**Search over biaxial strain in the (001) plane for a set volume per atom in GaAlAs2 (P-4m2)**

Calculations with PBEsol, run in GPAW 26.7.0, are used to find the biaxial strain in the (001) plane at which GaAlAs2 (P-4m2) has a volume per atom of 22.87 Å³ to within 0.05 Å³. No settings other than -2, -1, 0, +1 and +2 % are available for calculation.

A first run at 0 % yields 23.00 Å³. The value so far is too high. Since stretching a crystal usually gives it more volume, the next setting is -2 %, which gives 22.51 Å³. The straight line through the two most recent runs meets the target at about -0.5 %. At -1 %, the nearest setting, the result is 22.76 Å³. The search ends without a match. The target of 22.87 Å³ falls between the results for neighbouring settings -1 % and 0 %, yet both miss the tolerance. -1 % comes closest, with 22.76 Å³, and linear interpolation puts the target near -0.5 %.